Which of 13 films with (11-20) faces that contain germanium has an electron affinity of 2.40 eV, within 0.05 eV? We calculate the electron affinity one candidate at a time with HSE06 in VASP 6.6.1. The calculations use structures previously relaxed with PBEsol. The band gap of each candidate is known from earlier calculations, as listed below.

| candidate | crystal structure | film | band gap (eV) |
|---|---|---|---|
| Ge2SnTe2Se(11-20) | P3m1 | 8.3 Å | 1.0 |
| Ge2SnSe3(11-20) | P3m1 | 8.0 Å | 1.1 |
| GeSnTeSe(11-20) | R3m | 8.3 Å | 1.0 |
| Ge4SnTe4S(11-20) | R3m | 4.2 Å | 1.1 |
| Si3Ge(11-20) | P3m1 | 7.7 Å, H-capped | 2.4 |
| Si2GeSn(11-20) | R3m | 4.1 Å, H-capped | 2.8 |
| Ge2TeS(11-20) | R3m | 8.0 Å | 1.2 |
| SiGe3(11-20) | P3m1 | 5.9 Å, H-capped | 2.7 |
| Ge2Pb3Te5(11-20) | – | 11 Å, Ge at the surface | 0.4 |
| MgGeN2(11-20) | P3m1 | 4.8 Å | 2.0 |
| GeSn4Te5(11-20) | R-3m | 8.8 Å | 0.7 |
| Ge(11-20) | P6_3/mmc | 4.0 Å, H-capped | 3.5 |
| Mg4SiGe(11-20) | R-3m | 4.5 Å | 0.9 |

Among films with (11-20) faces that contain germanium, a larger band gap has mostly gone with a smaller electron affinity in earlier results, and this guides the search. The calculation begins with GeSn4Te5(11-20) and yields 3.85 eV. To lower the result, the next candidate has a larger band gap: Si2GeSn(11-20) at 2.8 eV, yielding 2.65 eV. Joining the last two results by a straight line gives a band gap of about 3.2 eV for the target. Ge(11-20), with 3.5 eV, is nearest and gives 2.37 eV. This crystal is the one sought, and the search ends.